## A crystal with the wanted lattice parameter a among crystals with the zinc-blende structure

Question: which of 8 crystals with the zinc-blende structure reaches a lattice parameter a of 5.34 Å, to within 0.06 Å? Candidates are run one after another with r2SCAN in VASP.

We already have the mean atomic mass for all candidates, as shown here:

| candidate | mean atomic mass (u) |
|---|---|
| CaO | 28.0 |
| GaAs | 72.3 |
| GaSb | 95.7 |
| BN | 12.4 |
| FeSi | 42.0 |
| GaN | 41.9 |
| GaIn | 92.3 |
| GaP | 50.3 |

Among crystals with the zinc-blende structure, a higher mean atomic mass has mostly gone with a larger lattice parameter a in earlier results, and the search uses that as a guide.

1. Starting with GaP, we get 5.45 Å.
2. The result is above the target, so the next candidate should have a lower mean atomic mass. FeSi, with 42.0 u, comes out at 5.33 Å.

So this is the crystal we were looking for.